**Al2InAs2N (I-4m2): biaxial strain in the (001) plane required for a target mean nearest-neighbour distance**

Search over the biaxial strain in the (001) plane for Al2InAs2N (I-4m2), target mean nearest-neighbour distance 2.264 Å, tolerance 0.001 Å. Method r2SCAN, program VASP. The calculations can be done at -1, 0, +1 and +2 % and at no other settings.

Run 1, at 0 %, gives 2.257 Å. With the value too low, +2 % is taken next, since stretching a crystal usually moves its atoms apart. Obtained: 2.274 Å. The last two runs, joined by a straight line, put the target near +0.8 %. At +1 %, the nearest setting, the result is 2.265 Å. The target was 2.264 Å, and this result is within tolerance. Done.